The band gap of GaInN2 (P3m1) depends on the biaxial strain in the (11-20) plane. We look for the biaxial strain in the (11-20) plane that gives 0.394 eV, within 0.007 eV. For this we run AM05 calculations in SIESTA 5.4.2. The calculations can be done only at -3, -1.5, 0 and +3 %.

The first setting tried is 0 %. It yields 0.334 eV.
The value is too low. To find the direction, we try −3 %. This gives 0.409 eV.
The results at −3 % and 0 % lie on either side of the target. A run at −1.5 %, between them, gives 0.374 eV.
The settings −3 % and −1.5 % are neighbours. The target of 0.394 eV lies between their results. Neither result is within the tolerance. The closer one is −3 %, with 0.409 eV. A straight line between the two results reaches 0.394 eV at about −2.4 %.